For Sr2NbAlO6 (P4/mmm), what biaxial strain in the (001) plane gives a density of 5.411 g/cm³ within 0.010 g/cm³? Calculations with CHGNet 0.3.0+D3(BJ), done in the chgnet package, will tell us. Keep in mind that the search is limited to the settings -1.6, -0.8, 0, +0.8 and +1.6 %, because runs can only be carried out at these.

To start, we try +0.8 %, which gives 5.244 g/cm³. The result so far is too low. Since stretching a crystal usually lowers its density, the next setting should lie on the side that corrects this, so we ran −0.8 %, which gave 5.353 g/cm³. A linear estimate from the last two runs puts the target at roughly −1.65 %. The nearest setting available is −1.6 %, and the run there yields 5.410 g/cm³. This meets the target within the tolerance, and the search stops here. All together, three runs were made.